## Finding the pressure for a target lattice parameter c in TaVS5 (I4mm)

For TaVS5 (I4mm), the lattice parameter c depends on the pressure. This search finds the pressure that gives a lattice parameter c of 10.92 Å, within 0.01 Å. The calculations are done with PBE in VASP. Calculations are restricted to the settings 0, 0.5, 1 and 1.5 GPa.

At 0 GPa, the first run gives 11.17 Å. The current value is too high. It is known that pressure usually shortens the lattice parameters. The search therefore moves to 1 GPa, which gives 11.00 Å. The last two results define a straight line. This line meets the target at about 1.47 GPa. The next run uses the nearest setting, 1.5 GPa, and gives 10.92 Å. The target of 10.92 Å is reached within the tolerance. The search stops after three runs.